Effect of biaxial strain in the (111) plane on the band gap of PbSe (rock salt)

At what biaxial strain in the (111) plane does the band gap of PbSe (rock salt) come to 1.05 eV, within 0.01 eV? Calculations with PBE0 in VASP answer this. The crystal structures were relaxed beforehand with PBEsol. The runs are restricted to -1.5, -1, -0.5 and 0 %.

Run one, at 0 %, gives 1.35 eV.

The next run uses −1 % and gives 1.16 eV. It lies on the only remaining side, because the first run, at an extreme setting, was too high.

By a straight line through the two latest runs, the target lies at about −1.58 %, so −1.5 % is next, giving 1.06 eV.

This is within the tolerance of the target, and the search ends.

The following table lists all runs in chronological order.

```
strain (%)  band gap (eV)
0                    1.35
−1                   1.16
−1.5                 1.06
```